# Which biaxial strain in the (110) plane brings BaSnO3 (cubic perovskite) to the wanted volume per atom

Here is how I looked for the biaxial strain in the (110) plane that brings the volume per atom of BaSnO3 (cubic perovskite) to 13.57 Å³, within 0.05 Å³. All runs used PET-OMAD-S in UPET. Keep in mind that the calculations can only be done at -2.4, -1.2, 0, +1.2 and +2.4 %.

The first run, at −1.2 %, gave 13.82 Å³.

With the current value too high, and given that stretching a crystal usually gives it more volume, the sensible next step was −2.4 %. It produced 13.59 Å³. This lands close enough to the target of 13.57 Å³, and the search ended after two runs.